# Looking among crystals that contain indium for one with a given elastic constant C33

The question is which of 15 crystals that contain indium has an elastic constant C33 of 106 GPa, within 9 GPa. The elastic constant C33 is calculated for one candidate at a time with PBE in the unnamed code.

The table below lists the formation energy for each candidate, taken from earlier calculations.

```
candidate	structure	formation energy (eV/atom)
GaInS3	R-3	-0.5096
GaInSbP	R3m	-0.2079
AlInO3	R-3c	-2.1646
In2CS	R3m	0.2356
CuInS2	P6_3/mmc	-0.3922
YAlInN3	P3m1	-0.6725
YIn2N3	P-3m1	-0.3473
ScZn4InO7	P6_3/mmc	-1.8051
ScInO3	R3c	-2.4958
GaInAsP	R3m	-0.2990
Y3In2N5	R-3m	-0.8920
GaInBiP	R3m	-0.1021
Y2InPb5	I4/mmm	-0.3190
GaInSb2	P-4m2	-0.1273
ScNbInC	P6_3mc	-0.5892
```

The choice of candidates is guided by earlier results for crystals that contain indium, in which a higher formation energy has mostly gone together with a lower elastic constant C33. First up is ScInO3, with a result of 220 GPa. Being too high, this calls for a candidate with a formation energy that is higher. AlInO3, at -2.1646 eV/atom, gives 283 GPa. The result for AlInO3 moved away from the target, against the rule of thumb, so the formation energy is evidently not all that matters. The search continues regardless. Being too high, this calls for a candidate with a formation energy that is higher. YAlInN3, at -0.6725 eV/atom, gives 362 GPa. For YAlInN3 the value went the wrong way despite the rule of thumb, which shows that the formation energy alone does not decide the outcome. Even so, the search goes on. As the result lies above the target, the search continues with In2CS, where the formation energy is higher at 0.2356 eV/atom, and obtains 108 GPa. Since this meets the target value 106 GPa, the search is finished.